We want the biaxial strain in the (001) plane at which FeCo3Ni (Cm) has a mean nearest-neighbour distance of 2.426 Å, to within 0.002 Å. To find it we run PET-OMat-S in UPET at several settings. The setup allows runs at -2.25, -1.5, -0.75 and 0 % and at nothing in between.

Our first setting is −1.5 %. It gives 2.442 Å. Our last value was too high, and since stretching a crystal usually moves its atoms apart, we know where to look next. The run at −2.25 % gives 2.426 Å. This is close enough to the target of 2.426 Å, and the search stops after two runs.